# A target band gap among crystals of space group Pnma

Which of 15 crystals of space group Pnma has a band gap of 3.638 eV, within 0.200 eV? We compute the band gap one candidate at a time with PBE in SIESTA.

The formation energy of each candidate is known from earlier calculations and listed below.

\begin{tabular}{lr}
\hline
candidate & formation energy (eV/atom) \\
\hline
SrMgO2 & -2.698 \\
YCu & -0.237 \\
TiB & -0.866 \\
TiNiSi & -0.856 \\
AlHO2 & -2.333 \\
CoWSi & -0.378 \\
TiSO5 & -1.959 \\
NbAsO5 & -1.758 \\
TiAl & -0.401 \\
CaH2 & -0.669 \\
CoWP & -0.422 \\
YScO3 & -3.714 \\
ZrSO5 & -2.133 \\
YTiO3 & -3.313 \\
ScGaO3 & -2.670 \\
\hline
\end{tabular}

For crystals of space group Pnma, earlier results mostly pair a higher formation energy with a smaller band gap, and this guides the search.

The first candidate is CoWP, with a band gap of 0.000 eV. Too low. Next is AlHO2, with the lower formation energy of -2.333 eV/atom, giving 5.730 eV. A linear estimate from the last two results points to a formation energy near -1.635 eV/atom, so we take NbAsO5 (-1.758 eV/atom), the nearest remaining, and get 2.326 eV. The last two results, joined by a straight line, suggest a formation energy of roughly -1.980 eV/atom. The remaining candidate nearest to it, TiSO5 at -1.959 eV/atom, yields 2.121 eV. The result for TiSO5 went against the expected trend, so factors besides the formation energy matter. The search goes on. Since the value is too low, we pick ZrSO5 with its lower formation energy (-2.133 eV/atom) and obtain 3.605 eV. This lies close enough to the target of 3.638 eV, which makes this crystal the answer.